Looking among crystals that contain silicon for one with a given transverse speed of sound

The question is which of 12 crystals that contain silicon has a transverse speed of sound of 4.3 km/s, within 0.1 km/s. The transverse speed of sound is calculated for one candidate at a time with SevenNet-l3i5 in SevenNet 0.13.0. The candidates and their volumes per atom, as obtained in earlier calculations, are as follows:

```
candidate      structure  volume per atom (Å³)
YCu2SiGe            I4mm                  16.4
ScTaSi2O8          I-4m2                  10.6
SiSn3O8               C2                  13.4
Co2NiPd3Si3           Pm                  12.9
PtSi5SnC5           P3m1                  12.6
TiSiO4            I4_1md                   9.3
In4Si2GeSnO14         Cm                  13.3
CoPtSi          P6_3/mmc                  12.6
Zn2Si2GeO8          C2/m                  11.5
LaYSi2O7            C2/m                  14.1
Hf2SiGeO8           C2/m                  10.8
ZrSi                Cmcm                  17.8
```

For crystals that contain silicon, earlier results show that the transverse speed of sound is mostly lower where the volume per atom is larger, so the search follows that trend.

The search begins with ZrSi, for which the transverse speed of sound is 3.4 km/s. Being too low, this calls for a candidate with a volume per atom that is smaller. YCu2SiGe, at 16.4 Å³, gives 2.7 km/s. For YCu2SiGe the value went the wrong way despite the rule of thumb, which shows that the volume per atom alone does not decide the outcome. Even so, the search goes on. As the result lies below the target, the search continues with PtSi5SnC5, where the volume per atom is smaller at 12.6 Å³, and obtains 3.6 km/s. From a straight line through the last two points, the target should lie at a volume per atom of around 9.6 Å³. TiSiO4, at 9.3 Å³, is the closest of those left and gives 5.4 km/s. The last two results, joined by a straight line, suggest a volume per atom of about 11.3 Å³. That makes Zn2Si2GeO8 the next choice, with 11.5 Å³, and it returns 3.1 km/s. A linear estimate from the last two results points to a volume per atom of roughly 10.4 Å³. The nearest remaining crystal is ScTaSi2O8 (10.6 Å³), and its result is 4.3 km/s. That does it: ScTaSi2O8 gives 4.3 km/s, found in six runs.